## Strain along [0001] under uniaxial stress required for a chosen volume per atom in BaCuP (P6_3/mmc)

Target: a volume per atom of 22.138 Å³ for BaCuP (P6_3/mmc), to within 0.007 Å³, by varying the strain along [0001] under uniaxial stress. Calculations were done with LDA in VASP. We can carry out calculations at -0.5, 0, +0.5 and +1 %, and at no other settings.

The run at +1 % comes out at 22.189 Å³. So far the result is too high, and stretching a crystal usually gives it more volume. That points to +0.5 %, which gives 22.140 Å³. That falls within the tolerance, which ends the search after two runs.